We have been determining, by calculation with PBE in Quantum ESPRESSO, which biaxial strain in the (0001) plane gives YBe2N2Cl (P-6m2) a strain normal to the plane of -0.16 % to within 0.02 %. Our runs are restricted to -1.6, -0.8, +0.8 and +1.6 %, which means any answer must come from among these points.

The first run, at -0.8 %, gave 0.08 %.

The value obtained so far was too high, and since a crystal that is stretched in a plane usually gets thinner across it, the search moved to +1.6 %, which gave -0.16 %. Since this is within the tolerance, the search was complete.